### Tuning the mean nearest-neighbour distance of Cu3SbS4 (I-42m) by share of S replaced by Te

To establish the share of S replaced by Te that gives Cu3SbS4 (I-42m) a mean nearest-neighbour distance of 2.3830 Å, within 0.0100 Å, a series of PET-OMat-S calculations is run in UPET 0.3.1. Calculations are available only at 0, 25, 50, 75 and 100 %.

A first calculation at 75 % yields 2.4259 Å. The value is higher than the target. To establish which way to proceed, a second calculation is performed at 100 %, which yields 2.6145 Å.

As the last step increased the deviation from the target, the direction is reversed. The calculation at 50 % yields 2.3880 Å. The value is thus close enough to the target of 2.3830 Å, and the search concludes.